Task: find the strain along [100] under uniaxial stress at which the maximum zone-centre phonon frequency without LO shift of CdZnS2 (P-4m2) reaches 296.17 cm⁻¹, within 0.50 cm⁻¹. Calculations with PBE in GPAW answer this. The available settings are -4.5, -3, -1.5 and 0 %, and nothing in between can be run.

A first calculation at 0 % returns 292.70 cm⁻¹. Already at an end of the range, the first run gave a value that is too low. That leaves settings on one side only. Next is -1.5 %, which gives 296.28 cm⁻¹. This lies within the tolerance. Done in two runs.